# AlBPN (P3m1): the strain along [1-100] under uniaxial stress required for a prescribed band gap

The aim was to find the strain along [1-100] under uniaxial stress that brings the band gap of AlBPN (P3m1) to 1.133 eV, within a tolerance of 0.009 eV, on the basis of PBEsol calculations carried out in Quantum ESPRESSO 7.5. Runs can be carried out only at -1.5, -1, -0.5 and 0 %, with no intermediate settings.

We began at -0.5 %, which yields 1.066 eV. Being too low, this value called for a second run to establish the direction, and at -1.5 % we find 0.939 eV. From a straight line through the last two points, the target should lie at roughly +0.03 %. The run at 0 %, the nearest setting available, yields 1.128 eV. Since this is within the tolerance, the search is complete after three runs.